Which of the crystals that contain aluminium comes closest to the wanted net spin moment per atom

The goal is a net spin moment per atom of 0.18 μB, within 0.02 μB, among 9 crystals that contain aluminium. The candidates are calculated one by one with PBEsol in FLEUR. Structure relaxation was done separately with PBE before the calculations shown here. Earlier calculations already give the density of states near the Fermi level of each candidate, as listed in the table below.

```
candidate	structure	DOS within 0.2 eV of the Fermi level (states/eV per atom)
Mn4AlGaP4	C2/m	0.9
Al3Co2Rh	P4/mmm	0.4
MnAl2Ag	P4/mmm	0.5
AlCo	P2/m	0.7
AlCo2Ni	Pmmm	1.3
YTiAl2O6	P-3m1	0.3
La2AlCoO6	P4/mmm	0.4
Al4CoNi2Pt	I4/mmm	0.5
Al2CoNi	P4/mmm	0.5
```

Since earlier results for crystals that contain aluminium show that those with a higher density of states near the Fermi level mostly have a larger net spin moment per atom, we let the density of states near the Fermi level guide which candidate comes next.

A first calculation for Al4CoNi2Pt gives a net spin moment per atom of 0.11 μB. Below target. A candidate with a higher density of states near the Fermi level is taken: AlCo, density of states near the Fermi level = 0.7 states/eV per atom, giving 0.17 μB. That matches the target of 0.18 μB closely enough, and this crystal is the one the search was after.